Using Quantum ESPRESSO 7.5 and PBEsol, the volume per atom is calculated for candidates from a set of 9 crystals of space group P4/mmm, one at a time, until a value within 0.50 Å³ of 11.64 Å³ is found.

Known values of mean atomic mass for all candidates:

```
candidate,mean atomic mass (u)
TiMoN2,42.96
ScAlRh2,69.44
La2ZrNiO6,52.37
La2ZnAu,135.04
CsGaRu2O6,50.08
CuAu,130.26
BiHF2,62.00
MnAl4Co2Ni,42.43
V2InAgO6,42.06
```

Selection rule, valid for crystals of space group P4/mmm: a higher mean atomic mass mostly indicates a larger volume per atom, according to earlier results.

For BiHF2, the first crystal calculated, the volume per atom comes out as 21.92 Å³. To lower the result, MnAl4Co2Ni is chosen, whose mean atomic mass is lower (42.43 u). Its value is 11.59 Å³. This crystal meets the criterion, which concludes the search.